### How to tune the mean nearest-neighbour distance of Mo (bcc) through the share of Mo replaced by Ta

At which share of Mo replaced by Ta does the mean nearest-neighbour distance of Mo (bcc) reach 2.7748 Å? We allow a tolerance of 0.0070 Å and find the answer with EAM calculations in LAMMPS 22 Jul 2025. To answer this, we work with a short list of settings: 0, 37.5, 50, 75 and 100 %. No other settings can be used for the runs.

Our first calculation is at 0 %, and the result is 2.7281 Å.
With 37.5 %, the next run gives 2.7717 Å. We chose this setting because the first run, made at one end of the range, gave a value that was too low, which leaves only the settings on one side.
This is close enough to the target of 2.7748 Å, so the search ends after two runs.